Locating the biaxial strain in its plane at which Sb2Te3 (single layer) reached the desired ionisation energy

For Sb2Te3 (single layer), the aim was to find the biaxial strain in its plane at which the ionisation energy came to 5.071 eV, to within 0.005 eV. This was done by calculations with PBE, using GPAW 26.7.0. Only the settings -0.5, 0, +0.5 and +1 % were open to calculation.

The first run, at 0 %, gave 5.013 eV. The value was too low. Since one run alone did not indicate the direction, a second one followed at +1 %, giving 5.074 eV. It fell within the tolerance, so the search stopped at this point.